For CaSi (Cmcm), the biaxial strain in the (001) plane is sought at which the density comes to 2.475 g/cm³, with a tolerance of 0.005 g/cm³. Each run uses PBE+D3 as implemented in CP2K. The available runs are restricted to the settings -0.8, 0, +0.8 and +1.6 %.

The search starts at 0 %, where the result is 2.446 g/cm³. The last value was too low. Because stretching a crystal usually lowers its density, the search continued at -0.8 %, where the value is 2.477 g/cm³. The result agrees with the target of 2.475 g/cm³ within the tolerance, so no further run is needed. The setting for exactly 2.475 g/cm³, interpolated between the runs, is about -0.748 %.